The aim is to find, among 10 films with (11-20) faces, one with an electron affinity of 2.453 eV (tolerance 0.040 eV). Each candidate is calculated in turn with HSEsol in VASP 6.6.1. Before these calculations, all crystal structures were relaxed with PBEsol.

For reference, here is the band gap of every candidate, taken from earlier calculations:

| candidate | crystal structure | film | band gap (eV) |
|---|---|---|---|
| GaInAs2(11-20) | R3m | 8.3 Å | 1.66 |
| SiGeSn2(11-20) | R3m | 6.4 Å, H-capped | 1.79 |
| WO3(11-20) | P6/mmm | 8.6 Å | 1.67 |
| ScInS2(11-20) | – | 7 Å, S at the surface | 1.39 |
| ScTlSe2(11-20) | R-3m | 7.8 Å | 1.82 |
| Zn2SeS(11-20) | R3m | 3.9 Å | 3.69 |
| SnPbSeS(11-20) | R3m | 4.2 Å | 1.89 |
| Si3Sn(11-20) | R3m | 4.0 Å, H-capped | 2.70 |
| Al2PN(11-20) | P3m1 | 5.2 Å | 2.27 |
| Ge(11-20) | P6_3/mmc | 4.0 Å, H-capped | 3.45 |

Previous results for films with (11-20) faces say that a larger band gap mostly means a smaller electron affinity, at least within this group. The search relies on that.

The first run, for SiGeSn2(11-20), gives 3.284 eV. Above target, so the next candidate has a larger band gap: Al2PN(11-20) at 2.27 eV. It gives 3.661 eV. Contrary to the rule of thumb, Al2PN(11-20) lands further from the target, so more than band gap matters. Since the value is too high, a larger band gap is needed. Ge(11-20), with 3.45 eV, gives 2.450 eV. That is close enough to 2.453 eV to be within the tolerance, so this crystal is the one sought.